**Finding the strain along [0001] under uniaxial stress that gives Ga3InSeS3 (P3m1) a chosen volume per atom**

Our goal: tune the strain along [0001] under uniaxial stress until the volume per atom of Ga3InSeS3 (P3m1) comes to 24.275 Å³, to within 0.030 Å³. Each run is an optB88-vdW calculation done in SIESTA 5.4.2. The list of possible settings is short: -3, -2, -1 and 0 %. Nothing outside that list can be run.

The first run is at 0 %, and it gives 24.617 Å³. The value so far is too high. We know that stretching a crystal usually gives it more volume, so the next setting should be on the side this points to. That is -1 %, and it gives 24.435 Å³. The linear estimate from the last two runs is about -1.9 %. We take -2 %, the nearest setting we have, which gives 24.263 Å³. That is within the tolerance of the target, so the search ends here.

The table below lists every run from this section, in the order we ran them.

```
strain (%)  volume per atom (Å³)
0                         24.617
-1                        24.435
-2                        24.263
```